The question is at what biaxial strain in the (001) plane the volume per atom of Ba2TiSnO6 (Fm-3m) reaches 13.193 Å³, to within 0.030 Å³. It is answered by calculations with rigid-ion Morse in LAMMPS 22 Jul 2025. Only -2, -1, 0, +1 and +2 % are on offer as run settings.

The first run, at 0 %, gives 13.399 Å³.

Because stretching a crystal usually gives it more volume, and the current value is too high, -1 % is the setting to try next. It gives 13.266 Å³.

By a linear estimate the target sits at about -1.5 %, so the next run is at the nearest available setting, -2 %. Result: 13.141 Å³.

No setting hits the target. -2 % and -1 % are neighbours and 13.193 Å³ lies between their results, but neither is within the tolerance. Closest is -2 % at 13.141 Å³. A straight line between the two reaches 13.193 Å³ at about -1.6 %.

Summary of the runs, in chronological order:

| strain (%) | volume per atom (Å³) |
|---|---|
| 0 | 13.399 |
| -1 | 13.266 |
| -2 | 13.141 |